### Finding the pressure at which BeSe (zinc blende) reaches a target band gap

To find the pressure that brings the band gap of BeSe (zinc blende) to 2.329 eV (tolerance 0.020 eV), we ran a series of PBEsol calculations in Quantum ESPRESSO. Only the settings 0, 5, 10 and 20 GPa are accessible in the present set of runs.

A first calculation at 20 GPa results in 1.994 eV. 10 GPa was tried next, because the first run, made at the end of the range of settings, gave a value that was too low and left candidates on one side only. It gave 2.207 eV. At 5 GPa, the setting closest to the linear estimate of 4.3 GPa, the result is 2.325 eV. The result agrees with the target of 2.329 eV within the tolerance, so the search stopped here.